I want the share of Ge replaced by C that brings the maximum zone-centre vibration frequency of SiGe (zinc blende) to 713 cm⁻¹, within 20 cm⁻¹, and I find it through PET-MAD-S 1.6 calculations in UPET. Calculations can be run at 0, 25, 50, 75 and 100 %, but not at values in between or beyond these.

At 0 %, the first calculation yields 411 cm⁻¹.
Run one was made at the extreme setting and fell short of the target. With the remaining settings all on one side, 25 % came next. Its result was 585 cm⁻¹.
Drawing a straight line through the last two points, I expect the target at about 43 %. The run at 50 %, the nearest setting, gives 651 cm⁻¹.
From the last two runs, a linear estimate gives roughly 73 %. I use 75 %, as close as the settings allow, and get 704 cm⁻¹.
This result is close enough to the target of 713 cm⁻¹, and I end the search after four runs.